Candidate selection for a required maximum gap near the Fermi level among point defects in crystals that contain scandium

Which of 8 point defects in crystals that contain scandium has a maximum gap near the Fermi level of 1.270 eV, within 0.100 eV? Candidates are calculated one by one, using PBE in CP2K 2026.2.

Values of change in volume per atom from earlier calculations are available for all candidates and are given here.

| candidate | crystal structure | defect | change in volume (%) |
|---|---|---|---|
| ScAlN2 | P4/mmm | Ga-doped, +2% biaxial strain in the (001) plane, cell of 32 atoms | -1.0 |
| Sc3InN4 | Pmmm | Ga-doped, cell of 32 atoms | -1.7 |
| ScZnInO4 | R3m | Sn-doped, cell of 28 atoms | 1.1 |
| Sc3Al2N5 | R-3m | 11.1% Hf | 0.1 |
| ScAlGa2N4 | P-42m | Ge-doped, cell of 32 atoms | 1.5 |
| ScInN2 | P2/m | O-doped, cell of 24 atoms | 0.5 |
| LuSc2F9 | Cmmm | Bi-doped, cell of 24 atoms | 6.7 |
| LuY2ScO6 | P3m1 | F-doped, cell of 30 atoms | 1.1 |

Earlier results for point defects in crystals that contain scandium show that those with a larger change in volume per atom mostly have a larger maximum gap near the Fermi level. This guides the choice of candidates.

We began with Sc3Al2N5 with 11.1% Hf, which gives 0.434 eV.

This is below the target, so a crystal with a larger change in volume per atom was chosen next: Sn-doped ScZnInO4, whose change in volume per atom is 1.1 %. It gives 1.354 eV.

That identifies the crystal sought. The search is complete after two runs.